Using PBEsol in VASP, we calculate the elastic constant C11 of 13 crystals of space group R3m that contain arsenic one at a time until one comes to 175 GPa, within 3 GPa.

The table below gives the volume per atom for each candidate, as obtained in earlier calculations.

```
candidate	volume per atom (Å³)
In2AsP	26.792
Al4SbAs3	24.449
Al4As2PN	18.921
B2SbAs	15.793
Al7Sb2As4P	24.284
In4AsP2N	23.430
Al5As2P3	21.415
Ga2SbAs	25.649
Ga2AsP	21.339
GaBAs2	17.990
AlIn4As2P3	25.416
Al4As3P	22.285
Al2AsP	21.659
```

Previous results for crystals of space group R3m that contain arsenic point to a simple trend, in which those with a larger volume per atom mostly have a lower elastic constant C11. The choice of candidates follows this trend. For the first candidate, Ga2AsP, the calculation gives 149 GPa. The result is below the target, so we pick a crystal with a smaller volume per atom. Al4As2PN, at 18.921 Å³, gives 120 GPa. With Al4As2PN, the result went away from the target, contrary to the rule of thumb. Clearly the volume per atom is not the whole story, but we continue. To bring the result up, we choose B2SbAs, whose volume per atom is smaller at 15.793 Å³. The calculation gives 260 GPa. Going by a linear estimate through the last two results, the target lies at a volume per atom near 17.692 Å³. Among the remaining crystals, GaBAs2 is closest with 17.990 Å³, and it gives 174 GPa. The value agrees with the target within the tolerance, and the search is complete after four runs.